Calculations with PBEsol in VASP 6.6.1 are used to determine the pressure at which Ge (P6_3/mmc) reaches an entropy at 298 K of 31.85 J/(K·mol of atoms), allowing a deviation of 0.05 J/(K·mol of atoms). Calculations are available only at 0, 1.5, 3 and 6 GPa, so the answer can be given only in terms of these settings.

Starting at 0 GPa, the first run returns 32.47 J/(K·mol of atoms). With the first run at one end of the range producing a value that was too high, only settings lying on one side were left to examine. Of these, 3 GPa came next, and the result was 31.86 J/(K·mol of atoms). The search concludes at 3 GPa with a value of 31.86 J/(K·mol of atoms), meeting the target of 31.85 J/(K·mol of atoms) after two runs.